For MgZnSeS (P3m1), the question is which thickness of a film with (11-20) faces gives a mean nearest-neighbour distance of 2.3780 Å, with a tolerance of 0.0010 Å. The runs use PBE in the unnamed plane-wave code. Calculations are available only at 6, 8.1, 10.1 and 12.1 Å.

Starting at 12.1 Å, the result is 2.4003 Å. At the first setting, which lies at the edge of the range, the value was too high. The search continues on the only side left, with 10.1 Å, and the result is 2.3969 Å. The direction was right, but the step was too short. A run at 8.1 Å, further along, gives 2.3832 Å. The last step helped but fell short, so 6 Å, further on, comes next. It yields 2.3781 Å. Since the value is now within the tolerance, no further runs are needed. The search took four runs in all.